We calculate the minimum direct gap of 12 crystals that contain silicon one by one with PBE+rVV10L in VASP 6.6.1 until one reaches 0.986 eV within 0.200 eV. The crystal structures come from an earlier relaxation with PBE. We start from the known mean atomic mass of the candidates, listed below.

| candidate | mean atomic mass (u) |
|---|---|
| MgSiO3 (R-3) | 20 |
| Si3CO8 (Fmm2) | 19 |
| Si3GeO8 (Fmm2) | 24 |
| SiC (wurtzite) | 20 |
| Si3N4 (P6_3/m) | 20 |
| SiGe (P3m1) | 50 |
| SiGe (zinc blende) | 50 |
| Si3SnO8 (Fmm2) | 28 |
| Cr2MoSi6 (C222) | 41 |
| Si2Ge (Imm2) | 43 |
| ZrSiO4 (I4_1/a) | 31 |
| Ge2SiN4 (P2_1/m) | 33 |

Earlier results establish a rule that holds for crystals that contain silicon: as the mean atomic mass rises, the minimum direct gap mostly falls. This rule steers the search.

We calculate Si3CO8 first and obtain 5.101 eV.

The result is too high. A higher mean atomic mass points to Si2Ge, with 43 u, and the calculation gives 1.021 eV.

The result matches the target within the tolerance, which identifies this crystal as the one sought.